This search goes through 10 films that contain nitrogen to find an electron affinity of 1.97 eV, within 0.07 eV. One candidate is calculated at a time, using HSE06 in VASP. For each candidate, the mean nearest-neighbour distance is already known from previous calculations. The table lists these values.

```
candidate      crystal structure    film  mean nearest-neighbour distance (Å)
AlBPN(11-20)                P3m1   6.3 Å                               1.6887
InAlN2(010)               Pna2_1  13.3 Å                               1.9210
Mg3BN3(110)               P4/mmm  10.9 Å                               1.7417
SiGeN2O(010)                  Cc   8.5 Å                               1.6725
ScBN2(11-20)                P3m1   4.6 Å                               1.6237
AlBN2(11-20)                 R3m   8.5 Å                               1.5893
SiN2(001)                   Pa-3   8.9 Å                               1.5856
GaBN2(11-20)                P3m1   7.2 Å                               1.5990
ScGaN2(10-10)               R-3m   5.4 Å                               1.9219
TaNO(110)                 P2_1/c   7.0 Å                               1.9635
```

Among films that contain nitrogen, a larger mean nearest-neighbour distance mostly goes with a larger electron affinity, according to earlier results. The search uses this as a guide.

Mg3BN3(110) is calculated first. The result is 2.76 eV.

Since the value is too high, SiN2(001) is chosen next for its smaller mean nearest-neighbour distance, 1.5856 Å. It gives 1.85 eV.

A straight line through the last two results reaches the target at a mean nearest-neighbour distance near 1.6062 Å. Next is GaBN2(11-20), closest at 1.5990 Å, which gives 2.55 eV.

That is too high, so the next candidate has a smaller mean nearest-neighbour distance: AlBN2(11-20), with 1.5893 Å. It gives 2.01 eV.

That matches the target of 1.97 eV, so this is the crystal sought. The search stops here.